# Picking a crystal by its ionisation energy from films with (0001) faces

Here we have 10 films with (0001) faces, and we look for one with an ionisation energy of 7.4 eV, within 0.1 eV. The ionisation energy is calculated for one candidate at a time with PBEsol in the unnamed code. The table below lists the mean nearest-neighbour distance for each candidate, taken from earlier calculations.

```
candidate          crystal structure                    film  mean nearest-neighbour distance (Å)
Y2O3(0001)                     P-3m1                  11.6 Å                               2.2603
SnO2(0001)                    P3_221                   8.4 Å                               1.9551
In2O3(0001)                     R-3c                   7.3 Å                               2.0654
SiO2(0001)                         –  13 Å, O at the surface                               1.5999
MgNiO3(0001)                     R-3                   9.0 Å                               1.8818
GeSb2Te2Se2(0001)               R-3m                  13.0 Å                               2.8734
LaOF(0001)                      R-3m                   6.7 Å                               2.4103
TiZnO3(0001)                     R-3                   9.2 Å                               1.8843
BaMo3Te3(0001)                P6_3/m                   4.6 Å                               2.7177
GeO2(0001)                    P3_221                  11.4 Å                               1.7444
```

For films with (0001) faces, a larger mean nearest-neighbour distance mostly goes with a lower ionisation energy, as earlier results show. That helps us decide which candidate to try.

We begin with LaOF(0001), and the result is 5.6 eV. To bring the value up, we go to a crystal with a smaller mean nearest-neighbour distance: MgNiO3(0001), at 1.8818 Å. This gives 7.4 eV. So this is the crystal we were looking for, and the search stops here after two runs.